The target is an electron affinity of 3.70 eV, with a tolerance of 0.03 eV. There are 10 films that contain cadmium to choose from. We calculate them one at a time, with revPBE in GPAW. The crystal structures were relaxed before these calculations. This was done with another method, PBE. The next table shows one known value per candidate. It is the band gap, taken from earlier calculations.

| candidate | crystal structure | film | band gap (eV) |
|---|---|---|---|
| ZnCdHgS3(11-20) | P3m1 | 8.2 Å | 1.509 |
| CdS(11-20) | wurtzite | 8.4 Å | 1.958 |
| ZnCdTe2(11-20) | R3m | 9.0 Å | 1.654 |
| Cd2SeS(11-20) | R-3m | 7.9 Å | 0.332 |
| ZnCdSeS(11-20) | P3m1 | 8.2 Å | 1.985 |
| CdSe(110) | zinc blende | 8.8 Å | 1.420 |
| MgCd2Se3(10-10) | P6_3mc | 11.3 Å | 1.542 |
| Zn3CdS4(11-20) | – | 8 Å, S at the surface | 2.355 |
| Zn3CdSe2S2(11-20) | P3m1 | 4.0 Å | 2.778 |
| Zn6Cd2TeS7(11-20) | – | 8 Å, Te at the surface | 2.322 |

Earlier work on films that contain cadmium gives us a hint. If the band gap is larger, the electron affinity is mostly smaller. We follow this hint when choosing.

Let us begin with ZnCdHgS3(11-20). Its electron affinity is 4.32 eV.

The value lies above the target. The next candidate should have a larger band gap. Zn3CdS4(11-20) has 2.355 eV, and it gives 3.74 eV.

This result is too high. So we pick a crystal with a larger band gap. We choose Zn3CdSe2S2(11-20), whose band gap is 2.778 eV. It gives 3.13 eV.

This search ends without finding the wanted crystal. The results so far narrow the band gap down to a range. The search rule narrows it in the same way. That range runs from 2.355 eV to 2.778 eV. No untried candidate has a band gap inside it. The closest we came was Zn3CdS4(11-20), at 3.74 eV.